Unnamed-code calculations with PBE guide the search. The target is a mean nearest-neighbour distance of 2.160 Å for InAlN2 (R-3m), within 0.001 Å. We vary the share of Al replaced by Ga. We restrict the search to the settings we can compute, which are 0, 33.3, 66.7 and 100 %.

Run one uses 66.7 % and yields 2.172 Å.

The result lies too high. A single run cannot show the trend. We test 33.3 % and get 2.160 Å. That is close enough to 2.160 Å, and we stop here after two runs.